Finding the pressure at which ZnFeCoSi (F-43m) reaches a target volume per atom

For ZnFeCoSi (F-43m), we look for the pressure that brings the volume per atom to 11.486 Å³, within 0.030 Å³. The runs are done with PBE in GPAW 26.7.0. Runs can only be done at 0, 3, 6 and 9 GPa. Nothing in between is available.

The search begins at 3 GPa, with a result of 11.869 Å³.

We know that pressure lowers the volume per atom. With the value so far too high, the next setting to try is 9 GPa. It gives 11.471 Å³.

The target of 11.486 Å³ is met within the tolerance, and the search finishes after two runs.

Between the runs, interpolation gives about 8.77 GPa as the point of exactly 11.486 Å³.